At which strain along [0001] under uniaxial stress does the minimum direct gap of Na3LiS4 (P-6m2) come to 1.29 eV, within 0.01 eV? Runs with PBE in CP2K were made to find out. Before these calculations, the structures had been relaxed with PBEsol. No runs were possible between or beyond the listed settings, which were -3, -2, -1 and 0 %.

A first run at 0 % gave 1.15 eV. After the first run at an extreme setting gave a value that was too low, the search was limited to settings on one side. The result for -1 % was 1.19 eV.

A linear estimate from the last two runs put the target at about -3.5 %. The run was made at -3 %, the nearest available, and gave 1.29 eV. The value lay within the tolerance, which ended the search.

All runs described above are listed below in the order in which they were made.

| strain (%) | minimum direct gap (eV) |
|---|---|
| 0 | 1.15 |
| -1 | 1.19 |
| -3 | 1.29 |